**A computational search of elemental crystals for a specified elastic constant C44**

This search targets an elastic constant C44 of 182 GPa, within 7 GPa, among 10 elemental crystals. Each candidate is calculated separately with PBEsol in GPAW 26.7.0. The candidates and their volume per atom, as obtained in earlier calculations, are:

```json
[
  {"candidate": "Te", "structure": "P3_221", "volume per atom (Å³)": 31.711},
  {"candidate": "Au", "structure": "I4/mmm", "volume per atom (Å³)": 17.442},
  {"candidate": "Ba", "structure": "fcc", "volume per atom (Å³)": 58.894},
  {"candidate": "C", "structure": "R-3", "volume per atom (Å³)": 5.525},
  {"candidate": "Ni", "structure": "bcc", "volume per atom (Å³)": 10.499},
  {"candidate": "Sn", "structure": "fcc", "volume per atom (Å³)": 26.427},
  {"candidate": "Pb", "structure": "diamond", "volume per atom (Å³)": 40.725},
  {"candidate": "Si", "structure": "P6_3/mmc", "volume per atom (Å³)": 20.104},
  {"candidate": "Au", "structure": "hcp", "volume per atom (Å³)": 17.305},
  {"candidate": "Lu", "structure": "fcc", "volume per atom (Å³)": 27.138}
]
```

Among elemental crystals, previous calculations indicate that those with a larger volume per atom tend to have a lower elastic constant C44. The search uses this trend.

First, Au (I4/mmm) is calculated, yielding 45 GPa. Since the value lies below the target, we choose C, a crystal with a smaller volume per atom (5.525 Å³). It returns 483 GPa. A linear estimate from the last two results places the target near a volume per atom of 13.715 Å³. The closest remaining candidate, Ni at 10.499 Å³, yields 178 GPa. After three runs, this crystal is identified as the one sought.